# A target volume per atom among crystals of three elements

Which of 11 crystals of three elements reaches a volume per atom of 21.1 Å³, within 0.7 Å³? To answer this, the volume per atom is computed with r2SCAN+D3(BJ) in the unnamed plane-wave code for one candidate at a time. For all candidates the mean atomic mass is known in advance, as the following table shows.

| candidate | structure | mean atomic mass (u) |
|---|---|---|
| Ga2AsP | R3m | 61.34 |
| Sb2TeSe2 | R-3m | 105.81 |
| AgNO2 | Imm2 | 38.47 |
| Sc2GeTe | I-42d | 72.54 |
| H11C16N3 | P-1 | 8.18 |
| ZnGa2O4 | spinel | 38.40 |
| Sc2Zr2O7 | Fd-3m | 34.94 |
| NaCdSb | Pnma | 85.72 |
| HfSn3S8 | P-3m1 | 65.92 |
| TaNbS4 | P-3m1 | 67.02 |
| SrClF | P4/nmm | 47.36 |

Since, among crystals of three elements, the volume per atom has mostly been larger where the mean atomic mass is higher, the workflow takes this into account when choosing the next candidate. Starting the search, H11C16N3 is calculated first and gives 9.5 Å³. The result falls short of the target, so the search moves to AgNO2, whose mean atomic mass of 38.47 u is higher. It gives 13.0 Å³. This is too low, so the next candidate should have a higher mean atomic mass. The choice is HfSn3S8, whose mean atomic mass is 65.92 u, and it gives 23.0 Å³. Following a straight line through the previous two results, the target should lie at a mean atomic mass near 60.70 u. Of the crystals not yet calculated, Ga2AsP (61.34 u) is closest, giving 21.2 Å³. Since the result lies within the tolerance around the target of 21.1 Å³, this crystal is the one sought, and the search is complete.